Choosing the biaxial strain in the (001) plane that gives GaN (rock salt) a wanted minimum direct gap

At which biaxial strain in the (001) plane does the minimum direct gap of GaN (rock salt) come to 2.422 eV, within 0.007 eV? This is answered with calculations in Quantum ESPRESSO 7.5, using PBE. The only settings that can be computed are -4.5, -3, -1.5 and 0 %.

The search starts at 0 %. The result is 2.402 eV.

The first run was made at a setting at one end of the range, and its value was too low, so only settings on one side remain. The next run therefore uses −1.5 %, which gives 2.419 eV.

The result lies within the tolerance. The search took two runs in total.